**Locating the pressure at which AlBiO3 (R3c) attains a given lattice parameter c**

The aim was to find the pressure for which AlBiO3 (R3c) has a lattice parameter c of 12.99 Å, to a tolerance of 0.03 Å. Calculations were carried out with PBEsol in GPAW. Runs are available at 0, 2.5, 5 and 10 GPa and at no other settings.

The search started at 0 GPa, where the value obtained was 13.30 Å. The value obtained so far was too high. Since pressure usually shortens the lattice parameters, the next run used 2.5 GPa, which gave 13.19 Å. A straight line through the last two points reaches the target at about 7.0 GPa. The nearest available setting is 5 GPa, which gave 13.09 Å. Since the step did not go far enough, the next point was taken beyond it, at 10 GPa, giving 12.92 Å. Although the target of 12.99 Å is bracketed by the results for 5 GPa and 10 GPa, two neighbouring settings, neither lies within the tolerance, so the search stops without a match. The closest result is 12.92 Å, obtained with 10 GPa. Interpolating linearly, the target would be reached at roughly 7.9 GPa.